Locating the share of Y replaced by Sc at which Y2Si2O7 (C2/m) reaches a target lattice parameter b

For Y2Si2O7 (C2/m), we search for the share of Y replaced by Sc that brings the lattice parameter b to 8.9991 Å within 0.0070 Å. Each run is an HSE06 calculation in the unnamed plane-wave code. The choice is limited to 0, 10, 16.67 and 25 %. Runs at other settings are not possible.

The search begins at 25 %, with a result of 8.8562 Å.

Since the first run, at the very edge of the range, fell short of the target, the search could only move one way. The run at 10 % followed and returned 8.9420 Å.

A linear estimate from the last two runs puts the target near 0.0 %. We run at 0 %, the closest setting available, and get 8.9974 Å.

The result lies within the tolerance, which completes the search after three runs.